Fermi velocity of CoCuSn2 (P-3m1) as a function of biaxial strain in the (11-20) plane

At what biaxial strain in the (11-20) plane is the Fermi velocity of CoCuSn2 (P-3m1) equal to 5.891 ×10⁵ m/s, within 0.005 ×10⁵ m/s? r2SCAN calculations in VASP give the answer. Runs are possible only at the following settings: -1.5, -1, -0.5 and 0 %.

The search starts at 0 %, with a result of 5.795 ×10⁵ m/s. Starting at the extreme setting left a value that is too low. Every remaining setting lies on one side. The next run uses −1 % and gives 5.854 ×10⁵ m/s.

A straight line through the two latest runs points to about −1.63 %. The run at −1.5 %, closest to it, gives 5.894 ×10⁵ m/s. Close enough to the target. Search finished after three runs.